This memo sets out a search among 8 crystals of space group P4/mmm for a formation energy of -0.117 eV/atom within 0.020 eV/atom, calculating one candidate at a time with PBEsol in the unnamed plane-wave code.

The mean nearest-neighbour distance of each candidate is known from earlier calculations and is listed below.

| candidate | mean nearest-neighbour distance (Å) |
|---|---|
| TaNbV2C4 | 2.142 |
| CaCdAsH | 2.432 |
| Ba3ZrTi2O9 | 2.156 |
| Ti3In | 2.802 |
| NbCo6Mo | 2.507 |
| Fe5Cu4Pt | 2.533 |
| TiAl2W | 2.732 |
| TiAlMo2 | 2.625 |

Earlier results for crystals of space group P4/mmm show that those with a larger mean nearest-neighbour distance mostly have a higher formation energy. This guides the choice of candidates.

1. First candidate: Ba3ZrTi2O9, giving a formation energy of -3.259 eV/atom.
2. This is below the target, so a crystal with a larger mean nearest-neighbour distance was chosen next: Ti3In, whose mean nearest-neighbour distance is 2.802 Å. It gives -0.119 eV/atom.

That matches the target of -0.117 eV/atom, so this is the crystal being looked for.